The task is to find the thickness of a film with (010) faces that brings the electron affinity of MgHgS2 (Cm) to 4.33 eV, within 0.02 eV, with sX-LDA calculations in VASP 6.6.1. The geometries come from an earlier relaxation with HSE06. Runs could be performed at 4.1, 6.2, 8.2 and 10.3 Å and at no other settings.

A first calculation at 10.3 Å gives 4.38 eV. The value from the first run, made at an extreme setting, exceeds the target. With the search thus confined to one side, 8.2 Å follows and gives 4.34 eV. The search thus ends after two runs, the target of 4.33 eV being met within the tolerance.